The aim of this search is to find the shear strain between [001] and [110] at which the Fermi velocity of TaC (zinc blende) reaches 6.855 ×10⁵ m/s, within 0.010 ×10⁵ m/s. The question is answered with PBEsol calculations in the unnamed code. Runs can be carried out only at 0, +2.25, +4.5 and +6.75 %, so the answer has to be found among these settings.

At +2.25 %, the first run gives a value of 6.918 ×10⁵ m/s. This is too high, and a single run does not show which way the setting should move, so a second run is made at 0 %. It gives 6.934 ×10⁵ m/s. The last step went in the wrong direction, so the next run is made on the other side, at +4.5 %. It gives 6.857 ×10⁵ m/s. The value now agrees with the target of 6.855 ×10⁵ m/s within the tolerance, and the search is complete after three runs.